Question: at which strain along [001] under uniaxial stress does the transverse strain of FeNiPt2 (Pmmm) reach -0.433 %, within 0.090 %? Answered by calculations with MACE-MPA-0 in MACE 0.3.16. Runs can be set up at -2.4, -1.2, +1.2 and +2.4 %. Intermediate settings are not possible.

The first calculation, at -1.2 %, yields 0.454 %.
So far the value is too high. The next run uses +1.2 %, chosen because a crystal that is stretched in one direction usually shrinks across it. It gives -0.434 %.
The target was -0.433 %, and this result is within tolerance. Done.